Which share of Nb replaced by W puts the volume per atom of NbC (rock salt) at 11.0 Å³, within 0.1 Å³? Calculations with PET-MAD-S 1.6 in UPET settle it. Runs are only available at 0, 25, 50, 75 and 100 %.

Starting at 0 %: 11.4 Å³.

The value from the first run, at the edge of the available settings, is too high. That leaves one direction only, and 50 % gives 10.8 Å³.

Drawing a straight line through the last two results gives about 33 %. At 25 %, the closest setting, the result is 11.1 Å³.

That is close enough, so the search stops after three runs.